Question: at what strain along [001] under uniaxial stress is the transverse strain of TiNbN2 (P4/mmm) equal to −0.158 %, within 0.030 %? Method: MACE-MPA-0 calculations with MACE. Only the settings -1.6, -0.8, +0.8 and +1.6 % are available for runs.

We start at −0.8 % and get 0.146 %. The value is too high. Since a crystal that is stretched in one direction usually shrinks across it, the next setting to try is +1.6 %, which gives −0.269 %. Draw a straight line through the last two results: it hits the target near +0.96 %. The nearest setting we can use is +0.8 %, and it gives −0.138 %. That is close enough to −0.158 %, so we stop.